Among 8 films with (100) faces, we look for an electron affinity of 4.32 eV, within 0.10 eV. Calculations with BLYP in SIESTA test the candidates one after another. Before these calculations, the crystal structures had been relaxed with another method, PBEsol.

From earlier calculations, we already have the band gap for each candidate:

```
candidate,crystal structure,film,band gap (eV)
Al3As2P(100),I-4m2,6.0 Å,0.431
Na5Br2Cl3(100),C2/m,4.5 Å,4.961
NbCoO4(100),C2/m,5.8 Å,0.240
TiO2(100),C2/m,17.5 Å,2.768
GaCuO2(100),Pna2_1,5.3 Å,0.526
BaCdPF(100),P4/nmm,4.3 Å,1.155
KCu3S2(100),C2/m,13.2 Å,0.418
NbGaO4(100),I-4m2,7.6 Å,2.928
```

For films with (100) faces, earlier results help. When the band gap is larger, the electron affinity is mostly smaller. The choice follows this trend. Candidate one is NbCoO4(100). Its calculated electron affinity is 6.48 eV. Too high. We move to a larger band gap and pick TiO2(100) (2.768 eV). The result is 4.31 eV. It meets the tolerance. This crystal is the answer, found after two runs.